This report covers a search among 11 crystals of space group I4/mmm for a Debye temperature of 177.28 K within 10.00 K. Each candidate is calculated separately with SevenNet-0 in SevenNet. Starting point: mean nearest-neighbour distance per candidate, from earlier calculations.

```
candidate      mean nearest-neighbour distance (Å)
Sr4Bi2O                                      2.892
Ba4Hf2TiNbO12                                2.229
Zr3Hf2N5                                     2.263
Ba2Hf2SO5                                    2.327
MgPd2Pt5                                     2.785
Sr4P2O                                       2.697
Nd2CuS4                                      2.534
Sr4As2O                                      2.760
Sr4Sb2O                                      2.864
CoNi8                                        2.476
Ba3Y2O5F2                                    2.423
```

For crystals of space group I4/mmm, earlier results link a larger mean nearest-neighbour distance to a mostly lower Debye temperature. The next candidate is chosen on that basis.

Starting with Zr3Hf2N5, the calculated Debye temperature is 465.49 K.

Above target. The next candidate, MgPd2Pt5, has a larger mean nearest-neighbour distance of 2.785 Å and returns 221.35 K.

Fitting a straight line to the last two results gives a mean nearest-neighbour distance near 2.879 Å. Sr4Bi2O, with 2.892 Å, is closest among those left and returns 159.18 K.

Linear estimate from the last two points: mean nearest-neighbour distance about 2.861 Å. The closest remaining candidate is Sr4Sb2O, at 2.864 Å, which yields 195.24 K.

Status after four runs: no crystal found. The results and the search rule place the mean nearest-neighbour distance of the wanted crystal between 2.864 Å and 2.892 Å, and no remaining candidate has a mean nearest-neighbour distance there. Closest so far: Sr4Sb2O, with 195.24 K.